Goal: find the share of Sb replaced by As that brings the transverse speed of sound of AlB4Sb5 (Imm2) to 3.667 km/s, give or take 0.040 km/s. Method: PET-OMAD-S, code: UPET. Calculations can be done at 40, 60, 80 and 100 %, and at no other setting.

Our first setting is 100 %. It gives 4.101 km/s. The first run sat at one end of the available range and came out too high, so only settings on one side remain. The next run uses 80 % and gives 3.785 km/s. Since the last step fell short, the next setting is 40 %, beyond it. It yields 3.342 km/s. Drawing a straight line through the last two points puts the target near 69 %. So we go to 60 %, which gives 3.675 km/s. This is close enough to the target of 3.667 km/s, and the search stops after four runs.